This search uses PET-MAD-S 1.6 in UPET to find out at which biaxial strain in the (0001) plane the strain normal to the plane of CdSiAs2 (R3m) comes to 0.65 %, within 0.20 %. For this, the options are -2.4, -1.2, +1.2 and +2.4 %, with nothing outside that list.

Run one is at -2.4 % and comes out at 1.60 %. The current value is too high. It is known that a crystal that is stretched in a plane usually gets thinner across it, so -1.2 % is the sensible next setting. It gives 0.76 %. Close enough to 0.65 %, so no further runs are needed.